A crystal with the target formation energy among crystals of space group C2/m

I looked for a crystal among 10 crystals of space group C2/m whose formation energy is -1.24 eV/atom, allowing 0.10 eV/atom either way, using PBEsol in the unnamed code on one candidate at a time.

For reference, here is the mean nearest-neighbour distance of every candidate from earlier calculations.

| candidate | mean nearest-neighbour distance (Å) |
|---|---|
| Ti3VO8 | 1.921 |
| Ta8Nb2Ge5 | 2.625 |
| Y2Si2S7 | 2.222 |
| MgZn4O5 | 2.116 |
| Ti2CN | 2.116 |
| Mg2Nb2O7 | 1.888 |
| CeYCu2Se4 | 2.488 |
| Lu2C2O7 | 1.524 |
| TaV2WC4 | 2.089 |
| Ge3Sn | 2.509 |

Earlier results for crystals of space group C2/m show that those with a larger mean nearest-neighbour distance mostly have a higher formation energy. I use this to guide the choice.

1. For Ta8Nb2Ge5, the first candidate, I get 0.04 eV/atom.
2. The result is too high. Next is Y2Si2S7, whose mean nearest-neighbour distance is smaller at 2.222 Å, and it gives -1.20 eV/atom.

Y2Si2S7 meets the target with -1.20 eV/atom, after two runs.